**Strain along [0001] under uniaxial stress as a handle on the transverse strain of AuSn (NiAs type)**

In this exercise, the strain along [0001] under uniaxial stress is varied until the transverse strain of AuSn (NiAs type) lies within 0.050 % of −0.304 %. The transverse strain is calculated with PET-OMAD-S in UPET 0.3.1. Keep in mind that calculations are possible at -1.5, -0.75, +0.75 and +1.5 % only.

We start at −1.5 % and obtain 0.528 %.

So far the result is too high, and it is known that a crystal that is stretched in one direction usually shrinks across it. The search therefore continues with +0.75 % and obtains −0.282 %. That is close enough to −0.304 % to lie within the tolerance, so the search stops after two runs.